A screen of crystals of space group Pmm2 that contain selenium by maximum zone-centre phonon frequency without LO shift

The target is a maximum zone-centre phonon frequency without LO shift of 291.79 cm⁻¹, within 10.00 cm⁻¹. There are 11 crystals of space group Pmm2 that contain selenium to choose from. Candidates are calculated one by one, using PBE in VASP. The mean nearest-neighbour distance of every candidate is known from earlier calculations. Here they are.

| candidate | mean nearest-neighbour distance (Å) |
|---|---|
| ZnHgTeSe | 2.62 |
| CdPbTeSe | 2.83 |
| CdHgTeSe | 2.76 |
| CdHgSeS | 2.62 |
| BeCdTeSe | 2.46 |
| HgPbSeS | 2.74 |
| MgZnSeS | 2.44 |
| Be2Cd2TeSe3 | 2.41 |
| MgZn2HgSe4 | 2.53 |
| HgPbTeSe | 2.85 |
| Ge2SeS | 2.58 |

For crystals of space group Pmm2 that contain selenium, earlier results link two properties. When the mean nearest-neighbour distance is larger, the maximum zone-centre phonon frequency without LO shift is mostly lower. The search follows this trend.

First comes MgZnSeS. Its result is 331.17 cm⁻¹.

Too high. The next candidate needs a larger mean nearest-neighbour distance. That is BeCdTeSe, at 2.46 Å. Its result is 450.40 cm⁻¹.

BeCdTeSe shows the limits of the guide. Its result is further from the target. The mean nearest-neighbour distance does not explain everything. The search goes on. To bring the value down, I picked ZnHgTeSe, with a larger mean nearest-neighbour distance (2.62 Å), and got 172.12 cm⁻¹.

The last two results define a straight line. That line meets the target at a mean nearest-neighbour distance near 2.55 Å. So MgZn2HgSe4 is next, at 2.53 Å. It yields 292.73 cm⁻¹.

That is close enough to 291.79 cm⁻¹. So this crystal is the answer. It took four runs.